**Searching crystals of space group P-6m2 for a target minimum direct gap**

The question here is which of 10 crystals of space group P-6m2 has a minimum direct gap of 3.4 eV, within 0.2 eV. We calculate the minimum direct gap one candidate at a time, with HSE06 in PySCF 2.15.1. The structures used here were relaxed beforehand with r2SCAN.

For every candidate the mean atomic mass is known in advance, as shown here.

```
candidate  mean atomic mass (u)
RbSrCO3F                     36
BaP                          84
InAlN2                       42
SiGe                         50
SiSn                         73
BaAs                        106
BaSb                        130
SrAgCO3F                     39
Ag2SnPbO4                    76
KSrCO3F                      29
```

Among crystals of space group P-6m2, a higher mean atomic mass has mostly gone with a smaller minimum direct gap in earlier results, and the search uses this to choose candidates.

To begin, we calculate InAlN2 and obtain 2.4 eV. That is too low, so we move to a crystal with a lower mean atomic mass: KSrCO3F, at 29 u. It gives 6.1 eV. A straight line through the last two results puts the target at a mean atomic mass of about 38 u. Of the candidates left, SrAgCO3F comes nearest with 39 u, and it gives 3.5 eV. The result lies within the tolerance, which makes this crystal the answer.